Finding the strain along [111] under uniaxial stress that gives InSb (zinc blende) the wanted density

Using PET-MAD-S 1.6 in UPET, we search for the strain along [111] under uniaxial stress that gives InSb (zinc blende) a density of 5.579 g/cm³, within 0.005 g/cm³. Only the settings -1.2, 0, +1.2 and +2.4 % were available for the calculations.

The first run, at 0 %, gives 5.616 g/cm³.

The value so far is too high. Since stretching a crystal usually lowers its density, the next setting should lie on the side that corrects this, so we try +2.4 %, which gives 5.543 g/cm³.

A linear estimate from the last two runs puts the target near +1.2 %, so we run at +1.2 %, the closest setting available, and get 5.578 g/cm³.

That is close enough to the target of 5.579 g/cm³, and the search stops after three runs.